Which of these 13 films that contain chlorine reaches an electron affinity of 3.67 eV, to within 0.10 eV? Candidates were calculated one by one, r2SCAN in GPAW. Geometries come from an earlier relaxation with PBEsol. Known band gaps from earlier calculations, per candidate:

```
candidate	crystal structure	film	band gap (eV)
CsCl(110)	CsCl type	17.2 Å	5.288
Cd2AsCl(11-20)	R3m	4.4 Å	2.213
Cu2BrCl(010)	Pmc2_1	19.9 Å	1.174
InAuCl2(001)	–	9 Å, Au at the surface	3.015
Cs2HfCl6(110)	Fm-3m	10.9 Å	4.538
InCl(001)	–	9 Å, In at the surface	1.915
Si4Cl(111)	–	13 Å, H-capped, Cl at the surface	1.056
RbBa2PCl2(11-20)	P-6m2	8.9 Å	1.264
AgCl(001)	rock salt	8.2 Å	1.602
Na3YCl6(11-20)	R-3	3.5 Å	5.360
Ga2AsCl(100)	Pmn2_1	4.0 Å	1.487
LiAgCl2(110)	–	7 Å, Ag at the surface	2.464
Cs2Ga2Br3Cl3(110)	Fmm2	15.0 Å	1.210
```

Earlier results for films that contain chlorine show that those with a larger band gap mostly have a smaller electron affinity. That guides the choice here.

1. I started with Cs2HfCl6(110). Result: 2.96 eV.
2. The result is too low. InAuCl2(001), whose band gap is 3.015 eV and so smaller, gives 3.56 eV.
3. A straight line through the last two results puts the target at a band gap of about 2.736 eV. The closest remaining candidate is LiAgCl2(110) (2.464 eV), which gives 3.71 eV.

This crystal meets the target within the tolerance. Total: three runs.